## Target band gap: a search through crystals that contain lead

The question was which of 10 crystals that contain lead came to a band gap of 1.620 eV, within 0.200 eV. Candidates were calculated one after the other with HSEsol in VASP. The crystal structures had been relaxed with PBEsol before these calculations.

Known beforehand, the mean atomic mass of each candidate is listed below.

```
candidate  structure  mean atomic mass (u)
Li2MgPb     P6_3/mmc                    61
Sc2SnPbO6        R-3                    51
Pb3SeS2         Immm                   127
ScPb2SbO6      Fm-3m                    68
CdPb2SeS2       P3m1                   112
PbSeO3        P2_1/m                    67
BaSn2PbO6     P4/mmm                    68
PbZrO3          Amm2                    69
MgPbSeS         P3m1                    86
SrZr2PbO6       Amm2                    57
```

For crystals that contain lead, earlier results showed mean atomic mass and band gap moving in opposite directions: where the mean atomic mass was higher, the band gap was mostly smaller. The candidates were chosen accordingly.

The search began with ScPb2SbO6. Result: 3.790 eV. Too high, so a crystal with a higher mean atomic mass was taken next: CdPb2SeS2 (mean atomic mass 112 u). It gave 1.018 eV. Since the value was too low, the next candidate needed a lower mean atomic mass. MgPbSeS, at 86 u, was run and gave 1.555 eV. Its result lay within the tolerance, so this was the crystal looked for. The search ended after three runs.